## Density of states near the Fermi level of CuSe2 (Pnnm) versus thickness of a film with (100) faces: search for a target value

We search for the thickness of a film with (100) faces that brings the density of states near the Fermi level of CuSe2 (Pnnm) to 0.442 states/eV per atom, within 0.006 states/eV per atom, using PBE calculations in CP2K. Before the calculations, each structure was relaxed with PBEsol. Runs can be made at 7.5, 10, 12.5 and 15 Å and at no other settings.

The first run, at 12.5 Å, gives 0.461 states/eV per atom. This lies above the target. To find the direction, a second run is made at 10 Å, which gives 0.564 states/eV per atom. The direction was wrong. A run on the other side, at 15 Å, gives 0.446 states/eV per atom. The result is within tolerance, which ends the search after three runs.